One candidate at a time, the band gap is calculated with GLLB-SC in GPAW until one of 10 crystals that contain boron gives 6.26 eV within 0.20 eV. All structures had been relaxed with rev-vdW-DF2 prior to the calculations. The table gives the known mean atomic mass of each candidate.

| candidate | structure | mean atomic mass (u) |
|---|---|---|
| AlB3N4 | Pm | 14 |
| AlB2N3 | Amm2 | 15 |
| Al3B5N8 | Pmm2 | 15 |
| B8AsN7 | Fmm2 | 16 |
| BN | P6_3/mmc | 12 |
| ScB2N3 | Amm2 | 18 |
| B6PN5 | R32 | 14 |
| InB2N3 | Fmm2 | 30 |
| AlB2N3 | Cmcm | 15 |
| GaB3P2N2 | P3m1 | 24 |

The choice of candidate relies on earlier results for crystals that contain boron, in which a higher mean atomic mass mostly came with a smaller band gap.

1. For ScB2N3, calculated first, the result is 1.50 eV.
2. Since the value is below the target, BN follows, with its lower mean atomic mass of 12 u. It gives 6.35 eV.

The target was 6.26 eV, and this crystal meets it. Search stopped after two runs.